**Finding the shear strain between [100] and [010] at which Al2CoPt (P2/m) has a given mean nearest-neighbour distance**

The task is to find the shear strain between [100] and [010] at which Al2CoPt (P2/m) has a mean nearest-neighbour distance of 2.498 Å. A deviation of 0.001 Å is allowed. Each run is a calculation with PBEsol, done in VASP. A calculation is possible at 0, +0.75, +1.5 and +2.25 %, but at no other setting.

First, a run at 0 %. This gives 2.509 Å. Step 2. The value from the first run is too high. That run used an end setting, so all remaining settings lie on one side of it. We take +0.75 % next. The result is 2.505 Å. By a linear estimate, the target is reached at about +2.06 %. We take +2.25 %, the nearest setting. The run gives 2.498 Å. The result lies within the tolerance. We are done after three runs.

We now collect the runs in one table. They appear in the order in which they were made.

| strain (%) | mean nearest-neighbour distance (Å) |
|---|---|
| 0 | 2.509 |
| 0.75 | 2.505 |
| 2.25 | 2.498 |